# Finding the share of P replaced by Sb that gives Ga5AsP4 (I-4) a chosen transverse speed of sound

The aim here is a transverse speed of sound of 2.39 km/s for Ga5AsP4 (I-4), to within 0.05 km/s, by adjusting the share of P replaced by Sb. Each trial is a calculation with PET-OMat-S+D3(BJ) in UPET 0.3.1. The calculations can only be carried out at a fixed set of settings, namely 0, 25, 50, 75 and 100 %.

The first run, at 75 %, gives 2.56 km/s. Since the result lies above the target and one run says nothing about the trend, a second run follows at 25 %. The result is 3.01 km/s. A linear estimate from the last two runs puts the target near 94 %. The nearest setting we can use is 100 %, and it yields 2.38 km/s. With this, the target of 2.39 km/s is met within the tolerance, and no further runs are needed.

For reference, all the runs mentioned so far are collected here in the order they were made.

\begin{tabular}{lr}
\hline
share replaced (\%) & transverse speed of sound (km/s) \\
\hline
75 & 2.56 \\
25 & 3.01 \\
100 & 2.38 \\
\hline
\end{tabular}